**How the biaxial strain in the (001) plane controls the maximum zone-centre phonon frequency without LO shift of TiO2 (P4_2/mnm)**

Using VASP 6.6.1 and PBEsol, we look for the biaxial strain in the (001) plane at which the calculated maximum zone-centre phonon frequency without LO shift of TiO2 (P4_2/mnm) equals 776.64 cm⁻¹, allowing a deviation of 2.00 cm⁻¹. Keep in mind that runs are available only at -1, -0.5, 0, +0.5 and +1 %, so the answer has to be one of these values.

A first run at 0 % gives a value of 793.78 cm⁻¹. This is too high, and from a single run we cannot tell which way to go, so we make a second run at -0.5 %. It gives 802.93 cm⁻¹. A linear estimate from the last two runs puts the target at roughly +0.94 %. The nearest setting available is +1 %, which gives 776.11 cm⁻¹. The result is within the accepted tolerance, so we can stop.